The question for SnPb4S5 (I4/mmm) is this: at which pressure does its mean nearest-neighbour distance come to 2.926 Å, within 0.006 Å? Calculations with PBE in the unnamed plane-wave code will tell us. We should keep in mind that runs are possible only at 0, 2, 4 and 8 GPa.

The search opens with a run at 8 GPa, which gives 2.848 Å. We know that pressure usually brings the atoms closer together. With the current value too low, this points us toward 4 GPa, and the run there gives 2.898 Å. The straight line through the two most recent runs crosses the target at about 1.8 GPa. Taking the closest available setting, 2 GPa, we find 2.927 Å. Since this is within the tolerance of the target, the search ends at this point.

For reference, the runs discussed above are gathered in the following table in the order in which they were made.

\begin{tabular}{lr}
\hline
pressure (GPa) & mean nearest-neighbour distance (Å) \\
\hline
8 & 2.848 \\
4 & 2.898 \\
2 & 2.927 \\
\hline
\end{tabular}